The target is a volume per atom of 12.75 Å³ for ScTaO4 (Cmc2_1), with a tolerance of 0.02 Å³. We vary the strain along [010] under uniaxial stress and compute each setting with r2SCAN in VASP. The setup permits runs at -1.5, 0, +1.5 and +3 %. No intermediate or further settings enter the calculation.

The first run, at 0 %, gives 12.70 Å³. So far the value is too low. We know that stretching a crystal usually gives it more volume. The next run therefore uses +3 % and returns 12.85 Å³.

A straight line through the last two runs reaches the target at about +1.0 %. The nearest available setting is +1.5 %, and it gives 12.79 Å³. Between the adjacent settings 0 % and +1.5 % the result passes the target of 12.75 Å³, but neither value is close enough. The best available is +1.5 %, which gives 12.79 Å³. A linear estimate puts the target at about +0.8 %.